Which of 11 crystals of the CsCl type has a maximum zone-centre phonon frequency without LO shift of 230 cm⁻¹, within 5 cm⁻¹? We calculate the maximum zone-centre phonon frequency without LO shift for one candidate at a time with LDA in SIESTA 5.4.2.

The following table gives the mean atomic mass of the candidates, known before the search.

```
candidate  mean atomic mass (u)
YRh                       95.91
ScRu                      73.01
TaPd                     143.69
AuMo                     146.46
AlNi                      42.84
AgF                       63.43
CoPt                     127.01
GaRu                      85.40
MgPd                      65.36
NbCu                      78.23
ZrRh                      97.07
```

The choice follows a trend in earlier results for crystals of the CsCl type: where the mean atomic mass is higher, the maximum zone-centre phonon frequency without LO shift is mostly lower.

The first candidate is MgPd, with a maximum zone-centre phonon frequency without LO shift of 255 cm⁻¹. Too high, so we turn to GaRu, whose mean atomic mass of 85.40 u is higher. It gives 227 cm⁻¹. This meets the target of 230 cm⁻¹, and the search stops after two runs.